Find the biaxial strain in the (0001) plane at which ReSeS (P-3m1) has an in-plane stress of −1.9 GPa, within 0.2 GPa. The runs use PBE+D3(BJ) in VASP. The available settings are limited to -2, -1, +1 and +2 %.

At +2 %, the first run gives 1.8 GPa. The value is too high. We know that more stretching needs more tensile stress, so +1 % is the setting to try, and it yields 1.1 GPa.

Right direction, but not far enough. Going on to −2 % gives −1.9 GPa. This is within the tolerance, and the search stops here, after three runs.